# On the biaxial strain in the (010) plane required for a chosen volume per atom in TiAlCoMo (Pmmm)

The task is to determine the biaxial strain in the (010) plane that brings the volume per atom of TiAlCoMo (Pmmm) to 13.64 Å³ ± 0.05 Å³, by calculations with PBE in CP2K. Results can be obtained at -3, -1.5, 0, +1.5 and +3 %, but not at intermediate settings.

A first calculation at -1.5 % yields 13.88 Å³. It is established that stretching a crystal usually gives it more volume. With the value so far too high, the search continues at -3 %. The result is 13.66 Å³. The search ends here, after two runs. The result is within the tolerance.